Solving for the biaxial strain in the (001) plane at which TiSiO4 (F-43m) reaches a target mean nearest-neighbour distance

Task: find the biaxial strain in the (001) plane that brings the mean nearest-neighbour distance of TiSiO4 (F-43m) to 1.6481 Å. The result may deviate by 0.0006 Å. We compute with rigid-ion Morse in LAMMPS. The search is limited to the settings -1.5, 0, +1.5 and +3 %.

We start at -1.5 %. The result is 1.6351 Å.

The value so far is too low. We know that stretching a crystal usually moves its atoms apart. The next setting is therefore 0 %. It gives 1.6394 Å.

A linear estimate puts the target at about +3.0 %. The closest setting we can use is +3 %. This yields 1.6480 Å.

This matches the target of 1.6481 Å within the tolerance. The search ends after three runs.

All runs from the steps above are collected below in the order in which they were made.

| strain (%) | mean nearest-neighbour distance (Å) |
|---|---|
| -1.5 | 1.6351 |
| 0 | 1.6394 |
| 3 | 1.6480 |